## Strain along [110] under uniaxial stress as a handle on the volume per atom of Si (diamond)

The goal is a volume per atom of 20.453 Å³, within 0.010 Å³, for Si (diamond). The setting to adjust is the strain along [110] under uniaxial stress, and each run uses PBE in ABINIT. The settings that can be run are -0.8, 0, +0.8 and +1.6 %, and nothing in between.

Starting at +0.8 %, the result is 20.547 Å³.

So far the result is too high, and it is known that stretching a crystal usually gives it more volume. The search therefore continues with 0 % and obtains 20.450 Å³.

The target of 20.453 Å³ is now met within the tolerance, and the search is complete.